Goal: find the share of Zn replaced by Mg at which the band gap of ZnO (wurtzite) equals 1.0 eV to within 0.1 eV. Method: PBEsol calculations in VASP 6.6.1. For this question, the set of allowed settings is fixed: 0, 25, 50, 75 and 100 %.

We start at 75 %. The result is 2.5 eV. The result is too high, and one point does not give a direction. A second run at 50 % gives 1.9 eV. That was a step in the right direction, though not far enough. At 25 %, further on, the result is 1.2 eV. The direction was right, but the step was too small. A run at 0 %, further in the same direction, gives 0.7 eV. The target of 1.0 eV lies between the results of 0 % and 25 %. These two settings are neighbours, so there is nothing left to try between them, and neither result is within the tolerance. The closer result belongs to 25 %, at 1.2 eV. By linear interpolation, the target would be reached at about 15 %.